## Looking through crystals of three elements for the longitudinal speed of sound we are after

The goal is a longitudinal speed of sound of 2.3 km/s, within 0.2 km/s. The candidates are 10 crystals of three elements. We compute them one by one using PET-OMAD-S in UPET. Here is the volume per atom of each candidate. We know these from earlier calculations.

```
candidate,structure,volume per atom (Å³)
Ga2CdTe4,I-4,31.310
Pd4TeSe7,R3,19.944
TiSiC2,P6_3mc,11.636
Na2HgO2,I4/mmm,15.442
Cu2HgI4,I-42m,31.883
Al4CuRu,P4/mmm,16.295
V2SiC,P4/mmm,11.444
GeSn3C2,I-4m2,19.511
Au3PtSn4,P2/m,21.725
In2AsP,Pm,26.787
```

For crystals of three elements, a larger volume per atom mostly goes with a lower longitudinal speed of sound. That is what earlier results show. So it guides which candidate we pick.

We calculate Al4CuRu first and get 5.8 km/s. That is too high. So we want a crystal whose volume per atom is larger. We take Ga2CdTe4, with a volume per atom of 31.310 Å³. It gives 3.0 km/s. The value is above the target. Next comes a crystal with a larger volume per atom: Cu2HgI4, at 31.883 Å³. Its result is 2.2 km/s. That result falls inside the tolerance. The search ends here with this crystal, after three runs.